Goal for ZrHfWC (P-6m2): find the strain along [0001] under uniaxial stress that gives a density of 11.87 g/cm³, to within 0.01 g/cm³. Runs are done in VASP 6.6.1 at the r2SCAN level. The available settings are -3, -2, -1 and 0 %, and no others can be run.

First run at 0 %: 11.81 g/cm³.

So far the value is too low. Known from physics: stretching a crystal usually lowers its density. Next run uses -1 % and gives 11.87 g/cm³. Close enough to 11.87 g/cm³. Stopped after two runs.